Choice of biaxial strain in the (100) plane for a target electronic permittivity of TaNbV2O10 (Pm)

The electronic permittivity of TaNbV2O10 (Pm) should reach 5.762, within 0.020. The biaxial strain in the (100) plane needed for this is found by PBEsol calculations in the unnamed code. Results can be obtained for -2.4, -1.2, 0, +1.2 and +2.4 %, but not for intermediate or other settings.

At 0 %, the first run yields 5.654. Too low, and the direction is not yet known. A probe at +2.4 % gives 5.840.

A straight line through the two latest results meets the target near +1.4 %, so +1.2 % is run next. It gives 5.774. The result meets the target of 5.762 within tolerance, so the search stops here, after three runs.

The table lists every run above in the order carried out.

```
strain (%),electronic relative permittivity
0,5.654
2.4,5.840
1.2,5.774
```